### Searching crystals of space group P4/mmm that contain nitrogen for a target density of states near the Fermi level

We search 12 crystals of space group P4/mmm that contain nitrogen for one with a density of states near the Fermi level of 0.51 states/eV per atom within 0.02 states/eV per atom, calculating the density of states near the Fermi level with r2SCAN in VASP for one candidate at a time.

The following table gives the volume per atom of each candidate as obtained in earlier calculations.

```json
[
  {"candidate": "TiNbN2", "volume per atom (Å³)": 10.18},
  {"candidate": "HfNbN2", "volume per atom (Å³)": 11.25},
  {"candidate": "V2CN", "volume per atom (Å³)": 8.78},
  {"candidate": "Cd3BN3", "volume per atom (Å³)": 13.55},
  {"candidate": "TiVN2", "volume per atom (Å³)": 9.09},
  {"candidate": "Cd2Cu2N", "volume per atom (Å³)": 15.70},
  {"candidate": "TiTaN2", "volume per atom (Å³)": 10.15},
  {"candidate": "ZrHfCN", "volume per atom (Å³)": 12.25},
  {"candidate": "Al2AsN", "volume per atom (Å³)": 13.51},
  {"candidate": "ZrGeN2", "volume per atom (Å³)": 12.08},
  {"candidate": "BaNa2IN", "volume per atom (Å³)": 26.86},
  {"candidate": "Na4OsSN2", "volume per atom (Å³)": 16.20}
]
```

Among crystals of space group P4/mmm that contain nitrogen, a larger volume per atom mostly goes with a lower density of states near the Fermi level in earlier results. We use this trend to choose the next candidate.

For TiVN2, the first candidate, we obtain a density of states near the Fermi level of 0.65 states/eV per atom. This is too high, so we turn to a crystal with a larger volume per atom: ZrHfCN, with 12.25 Å³, gives 0.22 states/eV per atom. A linear estimate from the last two points suggests a volume per atom near 10.12 Å³. The closest remaining candidate is TiTaN2, at 10.15 Å³, giving 0.42 states/eV per atom. Search terminated without result. From the results so far and the search rule, the sought crystal should have a volume per atom between 9.09 Å³ and 10.15 Å³. None of the untried candidates falls in this interval. Closest value obtained: 0.42 states/eV per atom, for TiTaN2.